The question here is which pressure brings the mean nearest-neighbour distance of ScAl2Ga3N6 (P3m1) to 1.9137 Å, with a tolerance of 0.0020 Å. The runs were done with PBEsol in VASP 6.6.1. The set of possible settings is limited to 0, 2, 4 and 8 GPa.

The first run, at 2 GPa, gives 1.9275 Å. The value so far is too high. Since pressure usually brings the atoms closer together, the next run uses 8 GPa, which gives 1.9089 Å.

The runs at 2 GPa and 8 GPa bracket the target. A run at 4 GPa, between the two, gives 1.9210 Å. No setting meets the target of 1.9137 Å. The neighbouring settings 4 GPa and 8 GPa give results on either side of it, but neither falls within the tolerance. The closer one is 8 GPa, with 1.9089 Å. A straight line between the two results reaches the target at about 6.4 GPa.